# Electron affinity across films that contain lithium and the search for a target value

The task is to pick out, from 15 films that contain lithium, a crystal whose electron affinity is 1.458 eV within 0.100 eV. Each candidate is calculated in turn with r2SCAN, using VASP. Here is the band gap of each candidate, as known from earlier calculations:

| candidate | crystal structure | film | band gap (eV) |
|---|---|---|---|
| LiHC2O2(010) | P-1 | 4.7 Å | 3.25 |
| Li2SO4(001) | P2_1/c | 7.9 Å | 6.59 |
| Li2TiO3(010) | C2/c | 12.8 Å | 2.29 |
| CsLiS(11-20) | P6_3/mmc | 4.3 Å | 2.56 |
| Li2GePbS4(100) | I-42m | 16.2 Å | 2.25 |
| Li2HCl(11-20) | R-3m | 5.0 Å | 4.01 |
| Li2SiO3(110) | Cmc2_1 | 9.3 Å | 4.93 |
| LiH(001) | rock salt | 22.1 Å | 2.87 |
| Na5LiC6(010) | Imm2 | 12.1 Å | 3.74 |
| Li5AlO4(010) | Pmmn | 9.6 Å | 3.68 |
| LiNbO3(11-20) | R3c | 5.1 Å | 4.01 |
| NaLiSiH6(110) | F-43m | 5.0 Å | 2.80 |
| Li4PH(001) | I4_1/a | 9.0 Å | 1.83 |
| LiGe2N3(110) | Cmc2_1 | 14.3 Å | 2.96 |
| LiGaSe2(110) | I-42d | 8.3 Å | 2.86 |

Among films that contain lithium, a larger band gap has mostly gone with a smaller electron affinity in earlier results. That helped decide which candidate to try.

I started with Li2TiO3(010), which gave 4.320 eV. That is too high, so the next candidate has a larger band gap: Li2SiO3(110), with 4.93 eV. It gave 1.051 eV. The value is too low, so the next choice was Li2HCl(11-20), whose band gap is smaller at 4.01 eV. It came out at 1.328 eV. A straight line through the last two results puts the target at a band gap of about 3.58 eV. Of the candidates left, Li5AlO4(010) comes nearest, at 3.68 eV, and it gave 1.361 eV. That matches the target of 1.458 eV within the tolerance, so this is the crystal I was looking for. It took four runs to find it.